### Finding the right biaxial strain in the (010) plane for a chosen density in H4C9N2O (C2/m)

For H4C9N2O (C2/m), the aim is a density of 1.75 g/cm³, within 0.01 g/cm³. The question is what biaxial strain in the (010) plane gets there, and rVV10 calculations in the unnamed code answer it. The search is confined to -2, -1, 0, +1 and +2 %, as these are the only settings at which runs can be made.

The first run, at 0 %, gives 1.69 g/cm³. It is well established that stretching a crystal usually lowers its density. Given that the current value is too low, -1 % is the natural next choice, and it yields 1.72 g/cm³. A straight line through the last two runs reaches the target at about -2.0 %. The nearest available setting is -2 %, which gives 1.75 g/cm³. Close enough: the search is complete.

Laid out in order, the runs described above look like this.

\begin{tabular}{lr}
\hline
strain (\%) & density (g/cm³) \\
\hline
0 & 1.69 \\
-1 & 1.72 \\
-2 & 1.75 \\
\hline
\end{tabular}